revTPSS calculations in VASP 6.6.1 are used to find, among 13 crystals of space group R32, one with a band gap of 3.16 eV. A result within 0.20 eV counts as a match. Candidates are calculated one by one. PBEsol was used for the preceding structure relaxation.

For all candidates, the mean atomic mass is known in advance. It is listed here.

| candidate | mean atomic mass (u) |
|---|---|
| SrZrAl2O6 | 32.9 |
| LaSc3B4O12 | 25.5 |
| CsLiBi2O6 | 65.4 |
| CaHfFe2O6 | 42.6 |
| Lu2YScO6 | 58.0 |
| LaNi3B4O12 | 27.5 |
| KBe2BO3F2 | 17.1 |
| Al3GaO6 | 24.7 |
| AlInO3 | 38.0 |
| AlGaO3 | 28.9 |
| LaTi2BiO6 | 54.0 |
| Zr3Mo3Si2 | 77.2 |
| ScAlO3 | 24.0 |

Among crystals of space group R32, those with a higher mean atomic mass mostly have a smaller band gap. The search uses this as a guide. The first run is for LaTi2BiO6. Its band gap is 0.00 eV. The value falls short. Moving to a lower mean atomic mass, the next candidate is AlGaO3 (28.9 u). It gives 4.12 eV. A linear estimate from the last two results gives a mean atomic mass of about 34.7 u. The closest remaining candidate is SrZrAl2O6, at 32.9 u. The result is 3.72 eV. By a straight line through the last two results, the target lies at a mean atomic mass of about 38.5 u. Among those not yet calculated, AlInO3 is closest, with 38.0 u. Its result is 2.62 eV. This search ends with no crystal found. It used four runs. The wanted mean atomic mass is expected between 32.9 u and 38.0 u, based on the results and the search rule. The candidates not yet computed all fall outside that range. The best result is 2.62 eV, obtained for AlInO3.